Question: at which share of Ta replaced by Zr does the density of TaC (rock salt) reach 11.740 g/cm³, within 0.400 g/cm³? Answered with PET-OMAD-S calculations in UPET. Runs are limited to 0, 33.3, 66.7 and 100 %.

Starting at 0 %, the result is 14.643 g/cm³. The first run used a setting at one end of the available range, and its value came out too high. Only settings on one side remain, so the next run uses 66.7 %. It gives 9.197 g/cm³.

From a linear estimate, the target lies at about 36 %. Running the nearest setting, 33.3 %: 11.846 g/cm³. This is within the tolerance, so the search ends.